At which biaxial strain in the (001) plane does CoNiSiGe (Pm) attain a strain normal to the plane of -0.4 %, within a tolerance of 0.1 %? Calculations with r2SCAN in VASP are used to answer this. Runs can be carried out at -1, -0.5, +0.5 and +1 % only.

The search begins at -1 %, where the result is 1.0 %.

At this stage the result is too high. It is known that a crystal that is stretched in a plane usually gets thinner across it. The search therefore moves to +0.5 %, where the calculated value is -0.5 %.

This result is within the tolerance, and the search ends after two runs.

From the runs on either side, the setting that gives exactly -0.4 % is estimated by interpolation to be about +0.400 %.